# Which pressure puts the lattice parameter a of NbN (rock salt) where we want it

To find the pressure that brings the lattice parameter a of NbN (rock salt) to 4.3473 Å (within 0.0020 Å), I ran a series of PET-OMAD-S calculations with UPET. The settings available are 0, 4, 8 and 12 GPa. No other values can be run.

The first run, at 12 GPa, gives 4.3297 Å. At this point the result is too low. The physics helps here: pressure usually shortens the lattice parameters. So 8 GPa is the sensible next step, and it returns 4.3469 Å. That meets the target within the tolerance, and the search ends here.